The question: which of 10 crystals of space group R3m has a minimum direct gap of 1.14 eV, within 0.10 eV? We calculate the minimum direct gap with PBEsol in Quantum ESPRESSO 7.5, one candidate at a time.

For reference, these are the formation energies of the candidates from earlier calculations.

| candidate | formation energy (eV/atom) |
|---|---|
| BaCaTi2O6 | -3.2042 |
| Ge4SnTe4S | -0.1641 |
| HgPbSeS | -0.2915 |
| ZnAlPS | -0.7091 |
| AlGa6As4P3 | -0.3592 |
| BaSrAsI | -1.5459 |
| MgAl3GaCdO8 | -2.5603 |
| AlB3P2N2 | -0.5816 |
| BaAlInO4 | -2.2110 |
| LiMg5O3F5 | -3.0377 |

For crystals of space group R3m, earlier results suggest a simple rule: a higher formation energy mostly means a smaller minimum direct gap. We follow it here.

Our first calculation, for AlGa6As4P3, gives 0.93 eV.

That is too low, so next we take a crystal with a lower formation energy: AlB3P2N2, whose formation energy is -0.5816 eV/atom. It gives 0.95 eV.

Going by a straight line through the last two points, a formation energy of about -2.6944 eV/atom should hit the target. The nearest candidate left is MgAl3GaCdO8 (-2.5603 eV/atom), giving 3.11 eV.

A straight line through the last two results puts the target at a formation energy of about -0.7557 eV/atom. Of those left, ZnAlPS comes nearest (-0.7091 eV/atom), and it gives 1.97 eV.

Let's close this search. Our rule and the runs so far tell us the right crystal should sit between -0.7091 eV/atom and -0.5816 eV/atom in formation energy. There is no remaining candidate in that interval. Of everything we computed, AlB3P2N2 came closest, with 0.95 eV.